The aim is the biaxial strain in the (0001) plane that brings the volume per atom of MnPbI4 (R-3m) to 36.923 Å³, within 0.050 Å³. Calculations with PBE+D3(BJ) in the unnamed plane-wave code answer this. The accessible settings are limited to -0.5, 0, +0.5 and +1 %.

Starting at 0 %, the result is 36.543 Å³. As stretching a crystal usually gives it more volume and the result so far is too low, the search moves to +0.5 %, giving 36.777 Å³. A straight line through the last two runs reaches the target at about +0.81 %. The nearest available setting, +1 %, gives 37.009 Å³. The search ends without a match: +0.5 % and +1 % are adjacent settings whose results bracket 36.923 Å³, but both lie outside the tolerance. +1 % comes closest, at 37.009 Å³, and a straight line between the two results meets the target near +0.81 %.